Which of 16 crystals of three elements has a density of 4.898 g/cm³, within 0.200 g/cm³? Candidates are calculated one by one with WC in SIESTA. Mean atomic mass, already available, per candidate:

| candidate | mean atomic mass (u) |
|---|---|
| MgGa2As2 (R-3m) | 63 |
| CuSO4 (F-43m) | 27 |
| MgGeSb2 (P3m1) | 85 |
| CaAl2C2 (P2/m) | 24 |
| CuScO2 (P6_3/mmc) | 35 |
| TiPtSi2 (P2_1/m) | 75 |
| KBiF6 (P4_2/mcm) | 45 |
| ZnGeN2 (Pna2_1) | 42 |
| K2BrCl (R-3m) | 48 |
| ScGaN2 (P-4m2) | 36 |
| HgTe2I (Pmma) | 146 |
| ScAlN2 (C2/m) | 25 |
| Zn3CdO4 (P-43m) | 47 |
| BaTiO3 (Amm2) | 47 |
| TiTa3Si8 (C222) | 68 |
| YTlS2 (R-3m) | 89 |

Earlier results for crystals of three elements show that a higher mean atomic mass mostly comes with a higher density. This guides the choice of candidate.

Starting point CuSO4, result 2.168 g/cm³. Result too low. Next candidate TiPtSi2, mean atomic mass 75 u, higher than before. Result 8.002 g/cm³. From a linear estimate, the target lies at a mean atomic mass of about 49 u. K2BrCl has 48 u and yields 2.428 g/cm³. Line through the last two results: mean atomic mass ≈ 60 u. Nearest candidate left is MgGa2As2 at 63 u. It gives 4.818 g/cm³. This crystal is the one the search was looking for.